### Setting the strain along [001] under uniaxial stress to reach a target volume per atom in Sr2PtS2O2 (Imm2)

This section finds the strain along [001] under uniaxial stress that gives Sr2PtS2O2 (Imm2) a volume per atom of 19.736 Å³, within 0.008 Å³. All runs used MACE-MPA-0 as implemented in MACE. Only -1, -0.5, 0, +0.5 and +1 % are available as settings for the runs.

At +1 %, the result is 19.855 Å³. The current result is too high. Because stretching a crystal usually gives it more volume, the search moved to +0.5 %, which gave 19.815 Å³. The linear estimate is −0.49 %. The nearest setting we can use is −0.5 %. It gives 19.738 Å³. This is within the tolerance, and the search ends.

We list the runs in the table below. They appear in the order in which they were made.

```
strain (%)	volume per atom (Å³)
1	19.855
0.5	19.815
-0.5	19.738
```